For Al5BN6 (P3m1), the pressure is varied until the calculated mean nearest-neighbour distance equals 1.7943 Å within 0.0010 Å. All runs use r2SCAN in VASP. Calculations are available only at the settings 0, 2.5, 5, 7.5 and 10 GPa.

A first calculation at 0 GPa gives a value of 1.8007 Å. The value so far is too high. Since pressure usually brings the atoms closer together, the next run used 5 GPa, which gave 1.7887 Å. A straight line fitted to the previous two runs crosses the target at about 2.7 GPa. The next calculation uses the closest available setting, 2.5 GPa, and yields 1.7945 Å. Since this value is within the tolerance of the target value, no further runs are needed.